# Screening crystals of space group P3m1 by mean nearest-neighbour distance

Among 11 crystals of space group P3m1, we seek one with a mean nearest-neighbour distance of 2.709 Å, allowing a deviation of 0.030 Å. Each candidate is calculated separately with r2SCAN, using the unnamed code. For every candidate, the mean atomic mass is known in advance and is listed in the following table.

| candidate | mean atomic mass (u) |
|---|---|
| YSc3Ga2N6 | 37 |
| AuBS2 | 68 |
| ZrTiNbN3 | 46 |
| TiCuAg | 73 |
| AuBSe2 | 91 |
| NbAlC2 | 36 |
| Al2CuRh | 55 |
| BeCd5Te4Se2 | 103 |
| LiAlTe2 | 72 |
| AuBO2 | 60 |
| TaNb4CN4 | 62 |

For crystals of space group P3m1, earlier results show that the mean atomic mass and the mean nearest-neighbour distance mostly rise together, with a higher mean atomic mass usually meaning a larger mean nearest-neighbour distance. This pattern guided which candidates were tried.

A first calculation, for ZrTiNbN3, returns 2.186 Å. To bring the value up, the search turns to TiCuAg, which has a higher mean atomic mass of 73 u. Its result is 2.688 Å. That result matches the target of 2.709 Å, so this crystal is the one that was sought.